Among 12 crystals that contain vanadium, one is sought whose volume per atom equals 11.522 Å³ within 0.100 Å³. The candidates are calculated one after the other with LDA in VASP. For each candidate, the already known mean atomic mass is listed below.

| candidate | mean atomic mass (u) |
|---|---|
| V4CdHgO8 (F-43m) | 46 |
| VMoSi2 (Pmmm) | 51 |
| VSi3 (I4/mmm) | 34 |
| VGaAg2Te4 (I-4) | 106 |
| NbV2B3 (I4/mmm) | 38 |
| VB2 (P6/mmm) | 24 |
| TiV2N (P4/nmm) | 41 |
| Nb3V2CN4 (R-3m) | 45 |
| NbVO4 (P-4m2) | 35 |
| BaVO3 (cubic perovskite) | 47 |
| HfVW2N2 (P4mm) | 104 |
| V4WMoO16 (C2) | 34 |

Among crystals that contain vanadium, a higher mean atomic mass has in earlier results mostly gone with a larger volume per atom, and the search is guided accordingly.

Starting with VB2, the calculated volume per atom is 7.537 Å³.

To raise the result, the search moves to a higher mean atomic mass: Nb3V2CN4, with 45 u, gives 9.620 Å³.

Since the value is too low, a candidate with a higher mean atomic mass is chosen, namely VMoSi2 (51 u). The calculation gives 13.158 Å³.

A straight line through the last two results puts the target at a mean atomic mass of about 48 u. Of the crystals left, BaVO3 comes nearest, with 47 u. It gives 11.553 Å³.

As this agrees with the target value of 11.522 Å³ within the tolerance, this crystal is the one sought.